Which of 11 single layers has a band gap of 1.026 eV, within 0.050 eV? The search answers this by calculating one candidate at a time with SCAN in VASP 6.6.1. The mean nearest-neighbour distance of each candidate is known from earlier calculations. The table lists these values.

| candidate | mean nearest-neighbour distance (Å) |
|---|---|
| ZrS3 | 2.336 |
| GaTlSeS | 2.531 |
| GeO | 1.908 |
| ZrHfS4 | 2.538 |
| AlGaTl2Te2Se2 | 2.546 |
| GeSb2Te4 | 2.986 |
| Sb2Te2Se | 2.956 |
| W3SeS5 | 2.410 |
| HfPtSe4 | 2.550 |
| InBiTeSe2 | 2.845 |
| MoS2 | 2.400 |

For single layers, earlier results link mean nearest-neighbour distance and band gap. A higher value of one mostly comes with a lower value of the other. The choice of candidates follows this.

The first run is for Sb2Te2Se. It gives 0.894 eV. The target is higher than this. A smaller mean nearest-neighbour distance is needed. InBiTeSe2, with 2.845 Å, yields 1.041 eV. The target of 1.026 eV is reached within the tolerance. This crystal is the answer, found after two runs.